Selecting a crystal from the lanthanum-doped crystals by its change in volume per atom

Calculations with SevenNet at the SevenNet-l3i5 level were carried out candidate by candidate to find which of 12 lanthanum-doped crystals has a change in volume per atom of 6.195 % within 0.300 %.

From earlier calculations, the distance to the site's neighbours is available for all candidates. These values are listed below.

| candidate | crystal structure | defect | mean distance to neighbours (Å) |
|---|---|---|---|
| MgZn2O3 | Cmc2_1 | La-doped, cell of 24 atoms | 2.2783 |
| Ba4Ta2O9 | P6_3/m | La-doped, cell of 30 atoms | 2.3973 |
| SrClF | P4/nmm | La-doped, cell of 24 atoms | 2.4397 |
| YMg | CsCl type | La-doped, cell of 32 atoms | 3.3386 |
| Lu2Al8Co | P4/mmm | La-doped, cell of 33 atoms | 3.0543 |
| CaH2CClO3 | C2/m | La-doped, cell of 32 atoms | 2.5646 |
| Y2O3 | Ia-3 | La-doped, cell of 40 atoms | 2.4141 |
| HfNb3O6 | R-3 | La-doped, cell of 40 atoms | 2.3617 |
| Ca2Ge | I4/mmm | La-doped, +1.5% biaxial strain in the (001) plane, cell of 24 atoms | 3.1314 |
| BaMg2Zn2Si3 | P-4m2 | La-doped, cell of 32 atoms | 3.4025 |
| YSb | zinc blende | La-doped, cell of 32 atoms | 3.1269 |
| ZrHfO4 | Cmmm | La-doped, cell of 24 atoms | 2.3499 |

For lanthanum-doped crystals, earlier results indicate that the change in volume per atom is mostly smaller where the distance to the site's neighbours is larger. We use this to guide the choice.

The search starts with La-doped Lu2Al8Co, which yields a change in volume per atom of 2.301 %.

Being too low, this led us to a candidate with a smaller distance to the site's neighbours, namely La-doped Ba4Ta2O9 (2.3973 Å), for which the calculation gives -2.924 %.

The result for La-doped Ba4Ta2O9 runs counter to the rule of thumb and lies further from the target, so the distance to the site's neighbours does not settle the matter by itself. With the result below the target, we turned to La-doped MgZn2O3, whose distance to the site's neighbours of 2.2783 Å is smaller, and found 6.231 %.

As this value agrees with 6.195 % within the tolerance, this is the crystal sought, and the search ends here.